The goal is a band gap of 0.50 eV, with a tolerance of 0.09 eV, among 12 crystals that contain selenium. We work through them one by one with PBEsol calculations in VASP 6.6.1. Earlier calculations give us the formation energy for each candidate. They are collected here:

```
candidate      structure  formation energy (eV/atom)
MnZnSe2            P-3m1                     -0.3332
MgCd4Se5           I-4m2                     -0.6891
CdAgAuSiSe4          I-4                     -0.2530
NaLi7Se4           P-43m                     -1.2070
CuAgHgGeSe4         Aem2                     -0.1661
CaMgInAgSe4          I-4                     -0.9039
BePbSeS             P3m1                     -0.4860
Nb2Se3            P2_1/m                     -0.9192
GeBiSbSe4          I-4m2                     -0.2003
Zn2Cu4GeSnSe8       Amm2                     -0.3473
Zn4Se3S              R3m                     -0.6937
Na3BSeS2            C2/c                     -0.8895
```

So for crystals that contain selenium, the earlier results suggest a rule: when the formation energy is higher, the band gap is mostly smaller. We use that to pick candidates.

Let's begin with GeBiSbSe4. Its band gap is 0.00 eV. The result is below the target, so we pick a crystal with a lower formation energy, namely MnZnSe2 at -0.3332 eV/atom, and get 0.00 eV. The value is below the target, so we move to BePbSeS, with its lower formation energy of -0.4860 eV/atom. It gives 0.38 eV. Since that's too low, we look for a lower formation energy. For MgCd4Se5 the formation energy is -0.6891 eV/atom, and the result is 0.81 eV. So where does that leave us? Going by the results so far and the rule we used to steer the search, the crystal we want should have a formation energy somewhere between -0.6891 eV/atom and -0.4860 eV/atom. None of the candidates we haven't tried yet falls in that window. The closest we got was BePbSeS, at 0.38 eV, so after four runs this is where the search ends without a match.